The effective electron mass of crystals of space group C2 and the closest match to a target

An effective electron mass of 0.149 mₑ, within 0.020 mₑ, is the target for a search among 12 crystals of space group C2. The calculations use PBEsol in the unnamed code, one candidate after another. The band gap of each candidate is known from earlier calculations and is listed below.

| candidate | band gap (eV) |
|---|---|
| AlGaP2Se8 | 0.87 |
| SnSiO4 | 2.57 |
| Zn3Si2GeP6 | 0.54 |
| Al2Cu2SeS3 | 1.49 |
| Mg3Zn2HgO6 | 0.94 |
| Ga3In2N5 | 0.64 |
| Cd2As3P | 0.41 |
| NaCuH2O2 | 1.95 |
| Zn6TeS5 | 1.61 |
| Mg6TeS5 | 2.46 |
| Ga2Cu2SeS3 | 0.63 |
| ZnCu2SiSe2S2 | 0.81 |

The search is guided by a trend seen in earlier results for crystals of space group C2: where the band gap is larger, the effective electron mass is mostly larger as well.

The first candidate is Ga3In2N5, with an effective electron mass of 0.075 mₑ.

The value is too low. With a larger band gap of 0.81 eV, ZnCu2SiSe2S2 is next and gives 0.139 mₑ.

With 0.139 mₑ, ZnCu2SiSe2S2 meets the target of 0.149 mₑ after two runs.